A crystal with a formation energy of -0.7478 eV/atom, within 0.1000 eV/atom, was sought among 12 crystals of space group C2/m. The formation energy was calculated for one candidate after another with PBEsol in VASP 6.6.1. From earlier calculations, the following values of volume per atom are available for the candidates:

```json
[
  {"candidate": "NaLiPd6", "volume per atom (Å³)": 14.646},
  {"candidate": "SrHfNi4Si4", "volume per atom (Å³)": 14.451},
  {"candidate": "SiGe2Sn3N6", "volume per atom (Å³)": 12.108},
  {"candidate": "CaYbMg4Bi4", "volume per atom (Å³)": 29.091},
  {"candidate": "Sc3GaIn2N6", "volume per atom (Å³)": 11.382},
  {"candidate": "SiGeSn2O8", "volume per atom (Å³)": 10.360},
  {"candidate": "AgAu4", "volume per atom (Å³)": 16.905},
  {"candidate": "Li3Co2CuO6", "volume per atom (Å³)": 8.157},
  {"candidate": "NaLiAl2O4", "volume per atom (Å³)": 8.866},
  {"candidate": "Rb2CuAuO2", "volume per atom (Å³)": 25.144},
  {"candidate": "Ti3GeO8", "volume per atom (Å³)": 10.138},
  {"candidate": "In2IBr", "volume per atom (Å³)": 32.526}
]
```

Among crystals of space group C2/m, earlier results indicate that the formation energy is mostly higher where the volume per atom is larger. This served as a guide in the search. The first calculation was done for AgAu4 and gave a formation energy of -0.0302 eV/atom. To bring the result down, SiGeSn2O8 was taken next, as its volume per atom of 10.360 Å³ is smaller. It gave -1.9512 eV/atom. A straight line through the last two results puts the target at a volume per atom of about 14.460 Å³. Of the candidates left, SrHfNi4Si4 comes nearest (14.451 Å³), and it gave -0.6818 eV/atom. This agrees with the target of -0.7478 eV/atom within the tolerance, and the search was concluded with this crystal. In total, three runs were made.